The aim is to find which of 11 crystals of space group I4/mmm has a Debye temperature of 144.82 K, to within 20.00 K. The Debye temperature is calculated for one candidate at a time with MACE-MPA-0 in MACE.

For each candidate, the mean atomic mass is known in advance:

```
candidate,mean atomic mass (u)
Cu2Ir,106.44
Ba3Zr2Te7,123.97
Li2Ta2CdO7,50.02
Ta3NbRu4,130.00
Al6Cu2Ru,43.34
Zr3Hf2N5,70.07
Ti3Nb2N5,39.94
HfTi2CN2,52.37
AlCd2Cu5,71.19
SrMnPb2,139.24
TaMo2,124.28
```

In earlier results for crystals of space group I4/mmm, those with a higher mean atomic mass have mostly had a lower Debye temperature. This trend, which holds for crystals of space group I4/mmm, is used to guide the choice. The first candidate is Cu2Ir, with a Debye temperature of 279.57 K. This is too high, so a crystal with a higher mean atomic mass is tried next: Ta3NbRu4, whose mean atomic mass is 130.00 u. It gives 297.37 K. Contrary to the rule of thumb, Ta3NbRu4 takes the value further from the target. Evidently the mean atomic mass is not the only factor. As the result is too high, the search moves to a higher mean atomic mass, choosing SrMnPb2 (139.24 u). This gives 132.86 K. This crystal is therefore the one that was looked for, and no further candidates need checking.